### The biaxial strain in the (001) plane at which BiSbTe3 (P2_1/m) attains a given mean nearest-neighbour distance

Which biaxial strain in the (001) plane brings the mean nearest-neighbour distance of BiSbTe3 (P2_1/m) to 3.016 Å, within 0.001 Å, was established by successive PBE+D3(BJ) calculations with GPAW. Calculations are available only at -1, -0.5, 0, +0.5 and +1 %, so the search is confined to these settings.

Starting at 0 %, the calculation gives 3.021 Å. It is known that stretching a crystal usually moves its atoms apart. As the result so far was too high, the search continued with −1 %, yielding 3.012 Å. The straight line connecting the two latest results crosses the target at about −0.56 %, and the nearest available choice, −0.5 %, gives 3.017 Å. This lies within the tolerance, and the search ended there.